Screening crystals of space group R3m by density

The question: which of 11 crystals of space group R3m has a density of 6.33 g/cm³, within 0.20 g/cm³? The density is calculated with PET-OMat-S in UPET 0.3.1, one candidate at a time.

The table gives the known mean atomic mass of each candidate:

| candidate | mean atomic mass (u) |
|---|---|
| AuSnTeSe | 131 |
| KVS2 | 39 |
| Ti2AlPd2P | 61 |
| Hg2SeS | 128 |
| KLaTeS | 84 |
| NbRuCN | 55 |
| Al2Ga3Sb2P3 | 60 |
| Y2CdP2Br2 | 73 |
| Hg5Te4Se | 159 |
| ZrSi4C5 | 26 |
| Zr2Hf2CN3 | 74 |

The trend holds within crystals of space group R3m. Earlier results link a higher mean atomic mass to a higher density in most cases. So the mean atomic mass guides the choice. We start with Hg5Te4Se. The result is 7.40 g/cm³. The last result is too high. So the next candidate has a lower mean atomic mass: Hg2SeS, at 128 u. It gives 7.37 g/cm³. Above the target, so we move to a lower mean atomic mass. KLaTeS (84 u) yields 4.10 g/cm³. The search ends here without a match. From the results so far and the rule that guided the search, the wanted crystal should have a mean atomic mass between 84 u and 128 u. None of the untried candidates has a mean atomic mass in that range. The closest result was that of Hg2SeS, at 7.37 g/cm³.